The question was which of 13 crystals that contain aluminium would reach a formation energy of -0.89 eV/atom, to within 0.09 eV/atom. To answer it, the formation energy was calculated for one candidate after another with PBEsol, using VASP 6.6.1.

For each candidate, the mean nearest-neighbour distance was known from earlier calculations. The values were as follows.

| candidate | structure | mean nearest-neighbour distance (Å) |
|---|---|---|
| Hf2AlInO6 | P4/mmm | 2.153 |
| AlBi3O6 | R3 | 2.060 |
| Al6WMo | C2/m | 2.689 |
| Al3InAs3P | Amm2 | 2.434 |
| AlIn3O6 | R32 | 2.013 |
| Al2Ni | CdI2 type | 2.454 |
| AlGa3InN5 | Cm | 2.046 |
| Ba3Al2Si2 | Immm | 2.931 |
| BaAl2SnO6 | P4/mmm | 2.012 |
| AlIn2Sb2N | Imm2 | 2.412 |
| Al3BSbP3 | P3m1 | 2.312 |
| Al4RuOs | C2/m | 2.588 |
| Al3In5Sb4As2P2 | Cm | 2.554 |

Among crystals that contain aluminium, a larger mean nearest-neighbour distance had mostly come with a higher formation energy in earlier results, so this trend was followed when picking candidates.

1. For the first candidate, AlIn3O6, the formation energy was -1.99 eV/atom.
2. To bring the value up, a candidate with a larger mean nearest-neighbour distance was needed. The choice was AlIn2Sb2N, at 2.412 Å, and its result was -0.05 eV/atom.
3. A linear estimate from the last two results placed the target at a mean nearest-neighbour distance of about 2.239 Å. The nearest candidate left was Al3BSbP3 (2.312 Å), which gave -0.08 eV/atom.
4. To bring the value down, a candidate with a smaller mean nearest-neighbour distance was needed. The choice was AlGa3InN5, at 2.046 Å, and its result was -0.29 eV/atom.

After four runs, the search ended without a match. Based on the results so far and the rule that guided the search, the wanted crystal should have had a mean nearest-neighbour distance between 2.013 Å and 2.046 Å, but none of the untried candidates fell in that range. The closest result was that of AlGa3InN5, at -0.29 eV/atom.